To find which of 9 crystals of space group I4/mmm had a density of 4.5 g/cm³ (tolerance 0.3 g/cm³), I calculated the density candidate by candidate using GPAW with PBE. Here is the mean atomic mass for each candidate, which was known beforehand.

| candidate | mean atomic mass (u) |
|---|---|
| CsRb3Br2F2 | 73 |
| NbAl3 | 43 |
| Co2PdPt | 105 |
| Ba2PbO4 | 78 |
| CuAgSn | 97 |
| Sr4As2O | 74 |
| CsO2 | 55 |
| NiAg3 | 96 |
| V2S5 | 37 |

For crystals of space group I4/mmm, a higher mean atomic mass had mostly gone with a higher density in earlier results. I chose candidates with that in mind.

1. First I calculated CsRb3Br2F2. Its density was 3.3 g/cm³.
2. That was too low, so I took a crystal with a higher mean atomic mass next: Ba2PbO4, with a mean atomic mass of 78 u. It gave 7.1 g/cm³.
3. From a linear estimate based on the last two results, the target corresponded to a mean atomic mass of roughly 75 u. The closest remaining candidate was Sr4As2O, at 74 u, which gave 4.4 g/cm³.

With 4.4 g/cm³, Sr4As2O met the target, and I stopped there after three runs.